A mean nearest-neighbour distance of 1.81 Å, within 0.01 Å, is sought among 12 crystals that contain oxygen. The mean nearest-neighbour distance of each candidate is obtained separately from an r2SCAN calculation in VASP. The following table lists the candidates with the mean atomic mass of each, taken as known.

| candidate | structure | mean atomic mass (u) |
|---|---|---|
| Ti4Cu3O12 | Im-3 | 30.22 |
| VAuO3 | R-3 | 59.18 |
| HfTa2NbO8 | Pmmm | 63.44 |
| CaCo2O4 | Cmcm | 31.71 |
| HfTi2MoO8 | C2/m | 41.51 |
| KRu2BiO6 | Imm2 | 54.62 |
| LaMnPO | P4/nmm | 60.21 |
| HfWO4 | Pc | 71.05 |
| IrRuO4 | Cmmm | 59.55 |
| Zr3Hf3Si2O16 | F222 | 46.72 |
| ZrSi2O6 | Immm | 27.04 |
| WS2O | P6/mmm | 65.99 |

Within crystals that contain oxygen, previous results suggest that a higher mean atomic mass usually comes with a larger mean nearest-neighbour distance, so the mean atomic mass serves as a guide. The search opens with ZrSi2O6, for which the result is 1.74 Å. Since the result lies below the target, the next candidate should have a higher mean atomic mass. The crystal CaCo2O4, with 31.71 u, gives 1.96 Å. Following a straight line through the last two results, the target should lie at a mean atomic mass of about 28.53 u. The nearest candidate still available is Ti4Cu3O12, with 30.22 u, and it gives 1.89 Å. After three runs, the closest result remains that of ZrSi2O6, at 1.74 Å. The search rule and the values obtained so far indicate that the wanted crystal has a mean atomic mass between 27.04 u and 30.22 u, and as no untried candidate lies in that range, the search ends without a match.